To find where the strain normal to the plane of CsK3Cl4 (Pm-3m) equals 0.29 % within 0.06 %, we vary the biaxial strain in the (001) plane and calculate each setting with PBE in VASP. We compute this quantity only at -1.6, -0.8, +0.8 and +1.6 %.

A first calculation at +0.8 % gives -0.28 %. With the current value too low, we turn to -1.6 %, because a crystal that is stretched in a plane usually gets thinner across it. This run yields 0.58 %. The straight line through the two most recent points crosses the target at roughly -0.79 %. Running at -0.8 %, as close as the settings allow, gives 0.29 %. With 0.29 % at -0.8 %, the result matches the target of 0.29 %, and the search takes three runs.